Target for VMoSe2S2 (P-6m2): a mean nearest-neighbour distance of 2.4289 Å, within 0.0010 Å. I change the pressure and calculate each setting with PBE+D3(BJ) in VASP. Runs are possible at 0, 1.5, 3 and 4.5 GPa and at no other setting.

I started at 4.5 GPa and got 2.4166 Å. Result is too low. From physics, pressure usually brings the atoms closer together. Next I ran 3 GPa, and it gave 2.4227 Å. By a straight line through the last two results, the target lies at about 1.5 GPa. I ran the nearest setting, 1.5 GPa, and got 2.4293 Å. Close enough to 2.4289 Å. Search done.